# Tuning the formation energy of ZrS3 (P2_1/m) by share of S replaced by Te

Search for the share of S replaced by Te that brings the formation energy of ZrS3 (P2_1/m) to -0.93 eV/atom, within 0.03 eV/atom, using r2SCAN+D3(BJ) calculations in VASP 6.6.1. Possible settings for the runs: 0, 33.3, 66.7, 83.3 and 100 % only.

Run 1, at 66.7 %, gives -1.02 eV/atom.
Result below target, direction not yet known. A further run at 33.3 % gives -1.20 eV/atom.
A straight line through the last two runs reaches the target at about 83 %. Nearest available setting is 83.3 %, which gives -0.92 eV/atom.
This is close enough to -0.93 eV/atom, so the search ends here, after three runs.